Which biaxial strain in the (0001) plane gives the wanted maximum zone-centre phonon frequency without LO shift for Mo4Te3Se4S (P3m1)

The maximum zone-centre phonon frequency without LO shift of Mo4Te3Se4S (P3m1) should come to 403 cm⁻¹, within 1 cm⁻¹. I searched for the biaxial strain in the (0001) plane that does this, using PBE+D3(BJ) in the unnamed code. Keep in mind that the settings are limited to 0, +1, +2 and +3 %.

I began with a run at +2 %. It came out at 391 cm⁻¹. That is too low. One run doesn't tell which way to go, so I ran a second one at +1 %. It gave 399 cm⁻¹. That went the right way, but not far enough. Next was 0 %, further on. It gave 406 cm⁻¹. Between 0 % and +1 % there is no other setting. The target of 403 cm⁻¹ is between their results, yet neither is within the tolerance. So I stop here. The closest is 0 %, at 406 cm⁻¹. Interpolating gives about +0.4 %.